# Which of the crystals that contain molybdenum has the maximum zone-centre phonon frequency without LO shift I was after

I searched 8 crystals that contain molybdenum for a maximum zone-centre phonon frequency without LO shift of 340.68 cm⁻¹, with a tolerance of 7.00 cm⁻¹, calculating one candidate at a time with MACE-MPA-0+D3(BJ) in MACE.

Earlier calculations give the volume per atom of each candidate, listed in the table below.

```json
[
  {"candidate": "W2Mo2TeSe7", "structure": "Pm", "volume per atom (Å³)": 20.974},
  {"candidate": "W3MoTe8", "structure": "Pmm2", "volume per atom (Å³)": 24.706},
  {"candidate": "WMoSe2S2", "structure": "Pm", "volume per atom (Å³)": 18.905},
  {"candidate": "MoSe2", "structure": "P6_3/mmc", "volume per atom (Å³)": 20.369},
  {"candidate": "MoS2", "structure": "R3m", "volume per atom (Å³)": 17.511},
  {"candidate": "WMo3S8", "structure": "Imm2", "volume per atom (Å³)": 17.864},
  {"candidate": "WMoTe2Se2", "structure": "P3m1", "volume per atom (Å³)": 22.344},
  {"candidate": "Mo4Te2SeS5", "structure": "Cm", "volume per atom (Å³)": 19.970}
]
```

For crystals that contain molybdenum, earlier results show that those with a larger volume per atom mostly have a lower maximum zone-centre phonon frequency without LO shift, so I used that to guide the choice.

I started with W3MoTe8, which gives 249.58 cm⁻¹. The value is too low, so WMoTe2Se2 is tried next for its smaller volume per atom of 22.344 Å³. It gives 309.65 cm⁻¹. A straight line through the last two results puts the target at a volume per atom of about 21.124 Å³. Of the candidates left, W2Mo2TeSe7 comes nearest with 20.974 Å³, and it gives 311.64 cm⁻¹. That is too low. The next candidate has a smaller volume per atom. It is MoSe2, at 20.369 Å³, and it gives 336.57 cm⁻¹. So this crystal is the answer, after four runs.